Which of 11 crystals that contain scandium has a formation energy of -1.36 eV/atom, within 0.10 eV/atom? To find out, the formation energy is calculated with r2SCAN in the unnamed code for one candidate at a time. As a guide, the following table lists the known mean atomic mass of each candidate.

```
candidate     structure  mean atomic mass (u)
LiScTa         P6_3/mmc                  77.6
ScZrAgHg5          Amm2                 155.9
YScGaN3            P3m1                  40.9
Sc3AlO            Pm-3m                  35.6
ScAlIn4As2N4       P3m1                  61.4
YScAlN3              Cc                  33.8
Sc2HgS4           P-42m                  59.8
Sc5AlN6           P-3m1                  28.0
ScAsO4              I-4                  30.6
Ca2ScTaO6         Fm-3m                  40.2
Ca2ScBiO6           R-3                  43.0
```

Earlier results for crystals that contain scandium show that those with a higher mean atomic mass mostly have a higher formation energy. We use this to guide the choice among the candidates.

1. The first candidate is ScAsO4. Its formation energy is -2.33 eV/atom.
2. To raise the value, the next candidate is ScAlIn4As2N4, with a higher mean atomic mass, namely 61.4 u. Its result is -0.31 eV/atom.
3. A linear estimate based on the last two points places the target at a mean atomic mass of roughly 45.4 u. We therefore calculate Ca2ScBiO6, whose mean atomic mass of 43.0 u is closest, and obtain -2.65 eV/atom.
4. The linear estimate from the last two results is a mean atomic mass of about 53.1 u. Among the remaining crystals, Sc2HgS4, with 59.8 u, is nearest, and its value is -1.42 eV/atom.

With this value inside the tolerance, the search is complete after four runs, and this crystal is the one sought.